For ZrCr3N4 (Cmmm), the pressure is changed until the volume per atom comes to 9.49 Å³, within 0.02 Å³. Method: PBE. Program: VASP. Runs are available only at 0, 3, 6 and 9 GPa.

Run 1 at 0 GPa gives 9.86 Å³. Current value: too high. It is known that pressure lowers the volume per atom. That points to 3 GPa, which gives 9.74 Å³. A straight line through the last two runs reaches the target at about 9.3 GPa. The nearest setting available is 9 GPa. It gives 9.50 Å³. This meets the target of 9.49 Å³. No further runs.